**Searching zinc-doped crystals that contain cobalt for a wanted change in volume per atom**

Problem: which of 9 zinc-doped crystals that contain cobalt has a change in volume per atom of 0.821 %, within 0.100 %? The change in volume per atom is calculated with SevenNet-l3i5 in SevenNet, one candidate at a time.

Earlier calculations give the following values of distance to the site's neighbours for the candidates.

```
candidate   crystal structure                                                               defect  mean distance to neighbours (Å)
AlCo4SiO8               F-43m                                           Zn-doped, cell of 28 atoms                            2.118
MnFeCoNi5              P4/mmm                                           Zn-doped, cell of 32 atoms                            2.527
AlCo2O4                  Imma                                           Zn-doped, cell of 28 atoms                            1.973
Al2CoNi                  Cmmm  Zn-doped, +0.5% biaxial strain in the (001) plane, cell of 32 atoms                            2.698
Co2NiRuSi8             P4/mmm                                           Zn-doped, cell of 24 atoms                            2.540
CoSi                    P2_13                                           Zn-doped, cell of 32 atoms                            2.607
Li2MnCoP2               P-4m2                                           Zn-doped, cell of 48 atoms                            2.466
Co                        fcc                                           Zn-doped, cell of 27 atoms                            2.539
CoNi3Si4                   R3                                           Zn-doped, cell of 32 atoms                            2.551
```

To choose the next candidate, use the trend seen earlier for zinc-doped crystals that contain cobalt: those with a larger distance to the site's neighbours mostly have a larger change in volume per atom. The search begins with Zn-doped Al2CoNi, which gives 1.103 %. That is too high, so a crystal with a smaller distance to the site's neighbours comes next: Zn-doped CoSi, with a distance to the site's neighbours of 2.607 Å. It gives 2.044 %. Against the rule of thumb, Zn-doped CoSi moved the value away from the target. The distance to the site's neighbours alone does not decide, and the search goes on. Since the value is too high, the search moves to a smaller distance to the site's neighbours. The choice is Zn-doped Li2MnCoP2 (2.466 Å), which gives 1.653 %. From the last two results, a linear estimate points to a distance to the site's neighbours of about 2.166 Å. Of the remaining crystals, Zn-doped AlCo4SiO8, at 2.118 Å, is nearest. It gives 0.750 %. That matches the target of 0.821 %, and the search stops after four runs.